Which of 10 crystals of space group P2/m has a longitudinal speed of sound of 10.94 km/s, within 0.30 km/s? Calculations with MACE-MPA-0+D3(BJ) in MACE answer this, one candidate at a time. For guidance we have the mean atomic mass of each candidate, which is known in advance and given in the following table.

| candidate | mean atomic mass (u) |
|---|---|
| SrCaLi8B4O12 | 16.09 |
| Y2ScInN4 | 49.20 |
| TlCu7O4 | 59.43 |
| Si3GeO8 | 23.74 |
| ZrSi3O8 | 25.29 |
| GaInCu2O4 | 46.95 |
| BaSrP4O12 | 30.05 |
| BaSrAs4O12 | 39.81 |
| TiSi3O8 | 21.68 |
| BaSrBi4O12 | 69.60 |

Earlier results for crystals of space group P2/m show that those with a higher mean atomic mass mostly have a lower longitudinal speed of sound. This guides the choice among the candidates.

The first candidate is BaSrBi4O12, whose longitudinal speed of sound comes out as 3.87 km/s.

This is too low, so a crystal with a lower mean atomic mass comes next: TiSi3O8, whose mean atomic mass is 21.68 u. It gives 11.09 km/s.

With this value inside the tolerance, the crystal in question has been found.